The search asks which of 10 crystals of space group P3m1 has a Young's modulus of 97 GPa, within 8 GPa. The Young's modulus is calculated with MACE-MPA-0 in MACE 0.3.16, one candidate at a time.

Earlier calculations supply the volume per atom of the candidates, and the table below gathers these values.

```
candidate,volume per atom (Å³)
GaInP2,23.9
MgHg3S3O,23.6
Sc2AlInN4,13.9
CoCuRu,12.5
Ga2InBSb4,28.3
Si2GeSnC2,15.8
Zn3CuO4,12.3
Co3Ni4Sn4,14.6
TaNb4CN4,11.1
MgCd3S4,25.5
```

In earlier results for crystals of space group P3m1, a lower Young's modulus mostly appears together with a larger volume per atom, and the search used this relation to decide which candidates to calculate.

The first candidate is MgHg3S3O, which gives 35 GPa.

Since the value lies below the target, the search moves to a smaller volume per atom and takes Si2GeSnC2 (15.8 Å³), which yields 94 GPa.

With this the search ended, since this crystal meets the target of 97 GPa, after two runs in total.